**Selecting one of the crystals that contain oxygen by its density**

The question here is which of 12 crystals that contain oxygen has a density of 7.022 g/cm³, to within 0.100 g/cm³. I calculated the density of the candidates one after another with SevenNet-0+D3(BJ), using SevenNet 0.13.0.

The following table lists the mean atomic mass, already known for every candidate.

\begin{tabular}{lrr}
\hline
candidate & structure & mean atomic mass (u) \\
\hline
Ba2AlGa3O8 & P3 & 46 \\
Al2AsPO8 & P222 & 24 \\
LaInO3 & R-3c & 60 \\
MgZrAl2O6 & R32 & 27 \\
Zr2HfTiO8 & Pmm2 & 45 \\
Ba2AgSbO6 & I4/m & 60 \\
NaSr3BiO6 & R-3c & 54 \\
La4P2O3 & P-6m2 & 74 \\
In3BiO6 & R3 & 65 \\
Zr2HfGeO8 & Pmm2 & 47 \\
SrSc2ZrO6 & P4/mmm & 36 \\
GeSnO4 & P2\_1/c & 43 \\
\hline
\end{tabular}

Among crystals that contain oxygen, a higher mean atomic mass has in earlier calculations mostly gone together with a higher density, and I relied on this to choose the next candidate.

The search opened with MgZrAl2O6, which yielded 4.650 g/cm³. The value falls short of the target. I therefore chose a candidate with a higher mean atomic mass, namely NaSr3BiO6 (54 u), and obtained 5.789 g/cm³. With the result too low, I selected In3BiO6, which has a higher mean atomic mass of 65 u. It yielded 7.808 g/cm³. With the result too high, I selected LaInO3, which has a lower mean atomic mass of 60 u. It yielded 7.062 g/cm³. The crystal thus meets the criterion, and the search was complete after four runs.